The aim is to find the biaxial strain in the (100) plane at which the strain normal to the plane of SrSnO3 (Imma) reaches -1.3 %, within 0.1 %. This is determined by calculations with SevenNet-l3i5 in SevenNet. Runs can be carried out at -2, -1, +1 and +2 % and at no other settings.

At -1 %, the first calculation yielded 0.7 %. As the result is too high and a crystal that is stretched in a plane usually gets thinner across it, the search was moved accordingly. With +2 %, -1.3 % was obtained. This is within the tolerance of the target, and the search was ended after two runs.